**Dependence of the effective electron mass of B (R-3m) on biaxial strain in the (10-10) plane**

The biaxial strain in the (10-10) plane at which B (R-3m) has an effective electron mass of 2.53 mₑ (tolerance 0.03 mₑ) is determined from a series of LDA calculations with CP2K. The crystal structures were relaxed beforehand with PBEsol. Calculations are available only at -2.4, -1.6, -0.8 and 0 %.

At 0 %, the calculation yields 1.84 mₑ. The value from the first run, taken at the outermost setting, was too low. This left one side of the range open, and -1.6 % was tried next, with the result 2.27 mₑ. A straight line through the last two results puts the target near -2.57 %. At -2.4 %, the nearest setting available, the value is 2.52 mₑ. At -2.4 %, with 2.52 mₑ, the target of 2.53 mₑ is met after three runs.